Using PBE+D3(BJ) in GPAW 26.7.0, we searched for the biaxial strain in the (0001) plane at which ZrHf2Se6 (P-3m1) has a mean nearest-neighbour distance of 2.6670 Å, within 0.0010 Å. Only -3, -2, -1 and 0 % are available as settings for the runs.

The first run, at 0 %, gives 2.6741 Å.

The current result is too high. Because stretching a crystal usually moves its atoms apart, the search moved to -2 %, which gave 2.6603 Å.

The linear estimate is -1.0 %. The nearest setting we can use is -1 %. It gives 2.6666 Å.

The target was 2.6670 Å, and this result is within the tolerance. The search ended after three runs.